The aim is to find the strain along [001] under uniaxial stress at which the density of HfSnO4 (Cmmm) reaches 8.13 g/cm³, within 0.01 g/cm³. Calculations with PET-MAD-S 1.6+D3(BJ) in UPET 0.3.1 are used to answer this. Calculations are available only at the settings -2.4, -1.2, 0, +1.2 and +2.4 %.

Starting at −2.4 %, the calculation produces 8.23 g/cm³.

The value so far is too high. Since stretching a crystal usually lowers its density, the next run used 0 %, which gave 8.16 g/cm³.

The last two results, joined by a straight line, point to about +1.0 %. Since the nearest available setting is +1.2 %, the next run is made there. It gives 8.13 g/cm³.

The result falls within the tolerance, which ends the search after three runs.